Among 12 crystals that contain mercury, we look for one with a bulk modulus of 54.6 GPa, within 0.8 GPa. Each candidate is calculated in turn with Stillinger-Weber in LAMMPS 22 Jul 2025.

For each candidate, the mean nearest-neighbour distance is already known from previous calculations:

```
candidate            mean nearest-neighbour distance (Å)
Cd3Hg2Te3Se2 (R3m)                                  2.70
Zn2CdHgTe2Se2 (Pm)                                  2.55
ZnCd6Hg3Te8Se2 (C2)                                 2.72
Cd4HgSe5 (Imm2)                                     2.62
Cd3HgSeS3 (Pm)                                      2.54
Zn2CdHg3Te6 (P1)                                    2.70
Cd5HgTe6 (P3m1)                                     2.80
Hg10TeSe8S (Cm)                                     2.62
Zn2Cd2HgS5 (Cm)                                     2.42
Hg5Se4S (R3m)                                       2.60
CdHg5Se6 (P31m)                                     2.63
Zn2Cd2Hg2Se3S3 (Pm)                                 2.48
```

Previous work on crystals that contain mercury shows that their mean nearest-neighbour distances and bulk moduli mostly move in opposite directions, which guides the selection.

For Cd3HgSeS3, calculated first, the result is 60.8 GPa. To lower the result, we choose Cd4HgSe5, whose mean nearest-neighbour distance of 2.62 Å is larger. The calculation gives 53.1 GPa. The last two results, joined by a straight line, reach the target at a mean nearest-neighbour distance of about 2.60 Å. Next comes Hg5Se4S, the closest left at 2.60 Å, which gives 54.6 GPa. With a value this close to the target of 54.6 GPa, this crystal is the answer, found after three runs.